**Selection of a crystal with a prescribed bulk modulus from crystals of space group R-3m**

This entry documents a search among 13 crystals of space group R-3m for a bulk modulus of 236 GPa (tolerance 8 GPa), evaluating candidates individually with SevenNet-l3i5 in SevenNet.

Earlier calculations give the following values of mean nearest-neighbour distance for the candidates.

| candidate | mean nearest-neighbour distance (Å) |
|---|---|
| Li4In2SnPb | 2.95 |
| CoPtSi4 | 2.31 |
| Al2BiP | 2.68 |
| Eu2TeSe | 3.15 |
| RbBiO2 | 2.59 |
| Zr4SiO10 | 2.10 |
| YInN2 | 2.39 |
| NbCrN2 | 2.09 |
| Nb2VB6 | 1.97 |
| Ta2Al3Co | 2.58 |
| NaTaAs2 | 2.75 |
| Ba2CuO2F | 2.27 |
| Mg2Al3GaO8 | 1.95 |

In earlier results for crystals of space group R-3m, the bulk modulus was mostly lower when the mean nearest-neighbour distance was larger. This tendency is used to select among the candidates. The first calculation, for Al2BiP, yields 67 GPa. Too low, so the search moves to a smaller mean nearest-neighbour distance. Nb2VB6, with 1.97 Å, gives 297 GPa. The straight line through the two most recent results reaches the target at a mean nearest-neighbour distance of about 2.16 Å. Zr4SiO10, whose mean nearest-neighbour distance of 2.10 Å is nearest, yields 235 GPa. As the result falls within the tolerance, this crystal is the one the search was for.